The goal is a volume per atom of 22.48 Å³ for MoPb2 (P6_422), give or take 0.01 Å³. The question is what strain along [1-100] under uniaxial stress gets there. We use MACE-MPA-0 calculations in MACE to find out. Runs were possible at a fixed set of settings only. These were -2.25, -1.5, -0.75 and 0 %.

A first calculation at -2.25 % gives 22.30 Å³. The search tries -1.5 % next and gets 22.38 Å³. The reason for this choice is simple. The value was too low, and stretching a crystal usually gives it more volume. Fitting a straight line to the last two runs gives about -0.56 %. So the next run is at -0.75 %. It gives 22.47 Å³. The value is within the tolerance. No further runs are needed.